The aim is to find the biaxial strain in the (100) plane at which Ti2NbCN2 (Amm2) has a strain normal to the plane of -0.34 %, to within 0.03 %. Calculations use PBEsol in SIESTA 5.4.2. The setting can take the values -1, -0.5, +0.5 and +1 %, and runs at intermediate settings are not possible.

At +0.5 %, the first result is -0.17 %. The value so far is too high. Since a crystal that is stretched in a plane usually gets thinner across it, the next run moves to +1 %. It gives -0.34 %. That meets the target of -0.34 % within the tolerance. The search ends after two runs.